**Searching crystals that contain tantalum for a target formation energy**

The target is a formation energy of -2.62 eV/atom, within 0.10 eV/atom. The candidates are 11 crystals that contain tantalum. Each is calculated in turn with revPBE in SIESTA.

The table gives the mean nearest-neighbour distance for each candidate. These values come from earlier calculations.

```
candidate   structure  mean nearest-neighbour distance (Å)
ZrHfTaN3       P2_1/m                               2.2385
Ta4Co7Cu         C2/m                               2.5139
ZrTaNb2N4         R3m                               2.2219
TaNbO4           Cmmm                               2.0377
Ta3NbO10           Pm                               1.9460
TaC         rock salt                               2.2453
TiTaC2         P4/mmm                               2.2111
LuYTa2O8           P2                               1.9914
Ti6TaNbSi8       Fmmm                               2.6141
KLiTa2O6           R3                               2.0285
TaCrC2         P4/mmm                               2.1786
```

Among crystals that contain tantalum, a larger mean nearest-neighbour distance mostly goes with a higher formation energy. Earlier results show this. We use it to pick the next candidate. The search begins with Ta4Co7Cu. It gives -0.13 eV/atom. Too high. The next candidate needs a smaller mean nearest-neighbour distance. We take TaNbO4, at 2.0377 Å. The result is -2.53 eV/atom. This crystal fits. The search is complete after two runs.